Which biaxial strain in its plane brings the band gap of AlGa5Se6 (single layer) to 1.86 eV, within 0.03 eV? PBE calculations in SIESTA give the answer. The only available settings are -1.5, -0.75, 0, +0.75 and +1.5 %.

The first run, at 0 %, gives 2.04 eV. The result is too high. To find the direction, a second run is made at -0.75 %, which gives 2.22 eV.

The linear estimate from the last two runs is about +0.75 %, so the next run is at +0.75 %, the nearest setting: 1.87 eV. The target, 1.86 eV, is reached within tolerance, so the search ends here after three runs.